The aim is to find, among 8 crystals that contain bismuth, one whose band gap equals 2.403 eV within 0.080 eV. Candidates are calculated one at a time with HSE06@PBE, using GPAW. The crystal structures had been relaxed with PBE before these calculations. The mean atomic mass of each candidate is already known and is listed below.

| candidate | mean atomic mass (u) |
|---|---|
| RbZr2BiO6 (P4/mmm) | 57.29 |
| Al4BiAs3 (P-4m2) | 67.71 |
| CsZr2BiO6 (P4/mmm) | 62.03 |
| K8Ag2Au2BiSb3 (Cm) | 93.55 |
| KZr2BiO6 (P4/mmm) | 52.65 |
| YBi2ClO4 (P4/mmm) | 75.79 |
| BiSbSe3 (Pnma) | 113.53 |
| Ga2InBiO6 (R3) | 55.92 |

Earlier results for crystals that contain bismuth link a higher mean atomic mass to a smaller band gap in most cases, and the candidates are chosen accordingly.

1. As the first candidate, RbZr2BiO6 has a band gap of 3.405 eV.
2. To lower the result, we select YBi2ClO4, with a higher mean atomic mass of 75.79 u. Its value is 2.412 eV.

The value for YBi2ClO4, 2.412 eV, meets the target of 2.403 eV after two runs.